The task is to find, among 10 crystals that contain aluminium, a crystal whose elastic constant C11 is 129.50 GPa, within 10.00 GPa. Each candidate is calculated in turn with r2SCAN as implemented in VASP 6.6.1. As a starting point, the table below gives the formation energy of each candidate, taken from earlier calculations.

| candidate | formation energy (eV/atom) |
|---|---|
| YSc2AlN4 (R-3m) | -1.85 |
| AlTlSb2 (P-4m2) | -0.07 |
| Al2Au (antifluorite) | -0.49 |
| Sr2NbAlO6 (Fm-3m) | -3.35 |
| Sc2Al4FeGe2 (I4/mmm) | -0.54 |
| AlTlAsP (P3m1) | -0.23 |
| YAl3 (Cu3Au type) | -0.45 |
| AlCdAsSe (R3m) | -0.68 |
| AlIn4P5 (I-4m2) | -0.43 |
| AlAgTe2 (I-42d) | -0.44 |

Among crystals that contain aluminium, a higher formation energy has mostly gone together with a lower elastic constant C11 in earlier results, and the choice of candidates is guided by this.

We start with Al2Au, which gives 161.79 GPa. With the result above the target, we continue with AlTlAsP, whose formation energy is higher at -0.23 eV/atom. It gives 111.68 GPa. From the last two results, a linear estimate suggests a formation energy of about -0.32 eV/atom. We therefore calculate AlIn4P5, whose formation energy of -0.43 eV/atom is the closest left, and obtain 130.77 GPa. This crystal is therefore the one that was sought, and the search ends after three runs.